I want the biaxial strain in the (11-20) plane at which Sc2GaBi3 (P-6m2) has a density of states near the Fermi level of 0.65 states/eV per atom, to within 0.01 states/eV per atom. To find it, I run PBE calculations in VASP 6.6.1. Runs are only possible at -2.25, -1.5, -0.75 and 0 %.

Starting at 0 %, I get 0.68 states/eV per atom. Starting from the extreme setting gave a value that is too high, so I move inward to -0.75 %. The result is 0.65 states/eV per atom. The result lies within the tolerance, and I end the search.